Task: search 9 crystals that contain oxygen for a band gap of 3.42 eV within 0.10 eV, running PBE+D3 in ABINIT for one candidate at a time. Before these calculations, the crystal structures were relaxed with PBEsol.

Each candidate's mean atomic mass is available from the start:

```
candidate         mean atomic mass (u)
LiH2BrO (Cmcm)                      21
KLi3GeO4 (P-1)                      22
SiGe2SnO8 (Immm)                    35
SiO2 (Ima2)                         20
ZnSnO3 (C2/m)                       46
MgO (rock salt)                     20
LiH2IO (Cmcm)                       30
SnO2 (P3_221)                       50
AlGaO3 (R3m)                        29
```

Earlier results for crystals that contain oxygen show that a higher mean atomic mass mostly goes with a smaller band gap. This guides the choice.

The first candidate is SiO2, with a band gap of 5.69 eV. The result is above the target, so we move to a higher mean atomic mass and take SiGe2SnO8, at 35 u. Result: 1.97 eV. Linear estimate from the last two results: a mean atomic mass of about 29 u. The closest remaining candidate is AlGaO3, at 29 u. It gives 2.74 eV. By a straight line through the last two points, the target needs a mean atomic mass near 24 u. KLi3GeO4, with 22 u, is closest among the rest and yields 3.71 eV. Solution. To reach 3.42 eV, the wanted crystal would need a mean atomic mass between 22 u and 29 u, as follows from the results and the search rule. No untried candidate falls in this interval, and the search closes here. The closest value obtained was 3.71 eV, for KLi3GeO4.